Finding the biaxial strain in the (001) plane that gives H2O (I4_1/amd) the wanted strain normal to the plane

Using CHGNet 0.3.0+D3(BJ) in the chgnet package, we looked for the biaxial strain in the (001) plane at which the strain normal to the plane of H2O (I4_1/amd) comes to 0.55 %, allowing a deviation of 0.10 %. Calculations are available only at -1, -0.5, +0.5 and +1 %, so the answer is limited to these settings.

At +0.5 %, the starting point, the result is -0.40 %. The value so far is too low, and since a crystal that is stretched in a plane usually gets thinner across it, the next run moved to -1 %, which gave 1.20 %. The last two runs, joined by a straight line, suggest roughly -0.39 %, and the nearest setting we could use, -0.5 %, yields 0.54 %. The target, 0.55 %, is thus reached within the tolerance after three runs, and the search ends.